Using VASP and PBE, we sought the biaxial strain in the (001) plane at which the band gap of Si2GeO6 (C2) comes to 4.592 eV, with a tolerance of 0.004 eV. Runs are available only at -0.75, 0, +0.75 and +1.5 %.

At +0.75 %, the starting value is 4.535 eV. That is too low, and one run does not show which way to go, so a second run follows at 0 %. It gives 4.564 eV. A straight line through the last two runs reaches the target near -0.72 %. The nearest available setting, -0.75 %, gives 4.590 eV. The result is within tolerance, which ends the search after three runs.